### Crystals of space group I-4m2 screened for a given static permittivity

The question is which of 11 crystals of space group I-4m2 has a static permittivity of 10.86, within 0.20. The static permittivity is calculated for one candidate at a time with r2SCAN in the unnamed plane-wave code.

For reference, band gap is listed below for all candidates, taken from calculations made earlier.

\begin{tabular}{lr}
\hline
candidate & band gap (eV) \\
\hline
LuScAs2O8 & 4.7 \\
Ga2InP3 & 1.6 \\
AlGa2N3 & 2.9 \\
AlGa2P3 & 1.9 \\
Zr2SiGeO8 & 5.2 \\
ZrHfO4 & 4.6 \\
BeCd2Se2S & 1.7 \\
Al5As2P3 & 1.8 \\
LuNbSiGeO8 & 3.3 \\
AlGa4P5 & 1.9 \\
Hf2SiGeO8 & 5.7 \\
\hline
\end{tabular}

Among crystals of space group I-4m2, a larger band gap has mostly been found together with a higher static permittivity in earlier results. The choice of the next candidate was guided by this.

The first candidate is ZrHfO4, for which 13.88 is obtained. The value lies above the target, and a candidate with a smaller band gap is taken: AlGa2P3 (1.9 eV), which gives 10.75. This crystal is therefore the one that was sought, and the search ends after two runs.